# Determination of the share of In replaced by Al at which GaIn4P5 (R3m) attains a target mean nearest-neighbour distance

The question addressed was at which share of In replaced by Al the mean nearest-neighbour distance of GaIn4P5 (R3m) attains 2.52 Å, within 0.01 Å. It was answered by PBE calculations performed with the unnamed code. Only the settings 0, 25, 50, 87.5 and 100 % can be used for the runs.

Initially, 50 % was used, and 2.42 Å was obtained.

The first value lies below the target. To establish which way to proceed, a second run was carried out at 0 %. The result was 2.52 Å. This lies within the tolerance, and the search is ended.